### Looking through crystals that contain indium for a target minimum direct gap

Among 14 crystals that contain indium, one with a minimum direct gap of 0.70 eV, within 0.10 eV, is wanted. The calculations are done with mBJ in VASP 6.6.1, candidate by candidate. The crystal structures were relaxed beforehand with PBE, a different method from the one used for these calculations. The table below lists the mean atomic mass of each candidate, which is already known.

```
candidate  structure  mean atomic mass (u)
GaIn2N3         P3m1                 56.90
ZnIn6SiN8       P3m1                 55.90
In2AsP           R3m                 83.88
In2SiGeO7         Cm                 40.21
Sc4InN5       I4/mmm                 36.47
AlInSe3         R-3c                 75.74
In2Ge2O7        C2/m                 44.26
GaInAg2S4        I-4                 66.07
Ga3InAs4       P-43m                 77.96
InAlN2          R-3m                 42.45
ScInSi2O7         C2                 29.81
In6P5N          C222                 71.48
AlGaIn2N4       Pmm2                 47.80
Ga3InN4           Cm                 47.50
```

The choice of candidate is guided by earlier results for crystals that contain indium, in which a higher mean atomic mass mostly came with a smaller minimum direct gap. We begin with In2Ge2O7. Its minimum direct gap comes out as 3.97 eV. Too high. The next choice is Ga3InAs4, with a higher mean atomic mass of 77.96 u, and it yields 0.84 eV. Since the result is above the target, we look for a higher mean atomic mass. In2AsP, at 83.88 u, gives 0.75 eV. This crystal is the one we were looking for, so the search ends after three runs.